### Target ionisation energy in sheets that contain tin

Goal: find, among 8 sheets that contain tin, a crystal whose ionisation energy is within 0.05 eV of 5.36 eV. The ionisation energy of each candidate is calculated separately with PBE in ABINIT. Earlier calculations give the band gap of each candidate, listed below.

```
candidate  band gap (eV)
HfSnS4              0.32
TiSn2S6             0.47
SnI2                2.04
SnS                 1.32
SiSn2S6             1.21
ZrSnS4              0.27
GeSn2S6             1.25
GeSnO2              2.87
```

The search draws on a trend seen earlier for sheets that contain tin: a larger band gap mostly comes with a lower ionisation energy. We start with SiSn2S6: 6.62 eV. Since the value is above the target, the next candidate has a larger band gap: GeSnO2 at 2.87 eV, giving 5.35 eV. This crystal fits the requirement within the tolerance, which completes the search after two runs.